Locating a crystal with a set formation energy among crystals that contain tantalum

Task: find which of 13 crystals that contain tantalum has a formation energy of -2.53 eV/atom, within 0.10 eV/atom. The formation energy is calculated for one candidate at a time with SevenNet-0 in SevenNet. Table of mean nearest-neighbour distances for all candidates, taken from earlier calculations:

| candidate | structure | mean nearest-neighbour distance (Å) |
|---|---|---|
| ScTaPb2O6 | Pmm2 | 2.095 |
| ZrTaC2 | P4/mmm | 2.289 |
| KLiTaNbO6 | R3 | 2.011 |
| Ta5NbC6 | C2/m | 2.233 |
| Sr2TaSbO6 | I4/m | 2.157 |
| Ta3Cu2 | I4/mmm | 2.711 |
| LuTaO4 | C2/m | 1.974 |
| TaNbN2 | P-62m | 2.239 |
| Sr2TiTaO6 | P4/mmm | 2.170 |
| Ti2TaPd3Si2Ge | Pm | 2.539 |
| Sr2ZrTaO6 | P4/mmm | 2.215 |
| TaCo6Mo | P4/mmm | 2.554 |
| TaWCN | R3m | 2.182 |

For crystals that contain tantalum, earlier results link a larger mean nearest-neighbour distance to a mostly higher formation energy. The next candidate is chosen on that basis.

TaCo6Mo is calculated first and gives -0.13 eV/atom. Too high. Moving to a smaller mean nearest-neighbour distance, Sr2TaSbO6 (2.157 Å) is calculated and yields -2.54 eV/atom. Sr2TaSbO6 gives -2.54 eV/atom, which is within tolerance. The search is complete after two runs.